## Finding the pressure that gives FeF2 (rutile) a chosen volume per atom

Suppose we want the volume per atom of FeF2 (rutile) to be 11.9 Å³, within 0.1 Å³. At which pressure does this happen? We find out through calculations with PBE, run in SIESTA. Only 0, 5, 10 and 15 GPa are available as settings for the runs, and any answer must be chosen from among them.

A first run at 0 GPa gives us 12.5 Å³. With a value that is too high, we can use what physics tells us to pick the next setting. In this case pressure lowers the volume per atom, which points toward 5 GPa, and that setting gives 11.9 Å³. The result lies within the tolerance, which means the search is finished. Reaching 11.9 Å³ took two runs.